The task is to find the biaxial strain in the (001) plane that brings the mean nearest-neighbour distance of FeNi3 (Cu3Au type) to 2.5017 Å. A deviation of up to 0.0004 Å is accepted. We use SevenNet-l3i5 in SevenNet. Only the settings 0, +1, +2 and +3 % are available for runs.

A first run at +3 % gives 2.4934 Å. The search started from an extreme setting. That run gave a value that was too low. All remaining settings therefore lie on one side. The next choice was +2 %, which gave 2.4961 Å. A linear estimate from the last two runs points to about -0.1 %. We run the closest setting, 0 %, and get 2.5017 Å. This is close enough to the target of 2.5017 Å. The search stops here.

The table below lists all runs in the order they were made.

| strain (%) | mean nearest-neighbour distance (Å) |
|---|---|
| 3 | 2.4934 |
| 2 | 2.4961 |
| 0 | 2.5017 |